Search over strain along the line at right angles to a shortest lattice vector under uniaxial stress for a target electron affinity of BiSb5Se9 (single layer)

Runs with PBEsol in GPAW were carried out on BiSb5Se9 (single layer) to find the strain along the line at right angles to a shortest lattice vector under uniaxial stress that gives an electron affinity of 5.08 eV, within 0.01 eV. Runs are possible at 0, +0.8, +1.6 and +2.4 % and at no other settings.

A first run was made at +2.4 %, giving 5.10 eV.
Since the first run, at an extreme setting, gave a value that was too high, the settings on one side only are left. The next run is made with +1.6 %, giving 5.05 eV.
Neither +1.6 % nor +2.4 % gives a result within the tolerance, although the target of 5.08 eV lies between their results and no setting exists between them. The setting +2.4 % comes closest, with 5.10 eV. A linear estimate puts the target at about +2.08 %.